The search covers 10 crystals that contain hafnium. Sought: a density of 10.49 g/cm³ within 0.20 g/cm³, calculated with PBE in the unnamed code, one candidate per run.

Listed below, the mean atomic mass of every candidate, known beforehand.

\begin{tabular}{lr}
\hline
candidate & mean atomic mass (u) \\
\hline
HfTaCN (R3m) & 96 \\
HfTi2VO8 (Cmm2) & 38 \\
HfTiO4 (P-3m1) & 48 \\
Hf3Si3N8 (P-6) & 52 \\
Hf6In5 (P6\_3/mmc) & 150 \\
HfTiSiGe (Pmma) & 82 \\
HfSn3O8 (Pm) & 55 \\
HfTi5W2C8 (C2/m) & 55 \\
La2HfCoO6 (Fm-3m) & 61 \\
HfMoC2 (P-3m1) & 75 \\
\hline
\end{tabular}

Guide for the search: in crystals that contain hafnium, earlier results pair a higher mean atomic mass mostly with a higher density.

First run on HfTaCN: 13.84 g/cm³. The result is too high. The next candidate is La2HfCoO6, with a lower mean atomic mass of 61 u. It gives 7.71 g/cm³. From a linear estimate the target lies at a mean atomic mass of about 77 u. HfMoC2, with 75 u, comes nearest of those left and gives 10.37 g/cm³. That matches the target within tolerance. The search ends with this crystal.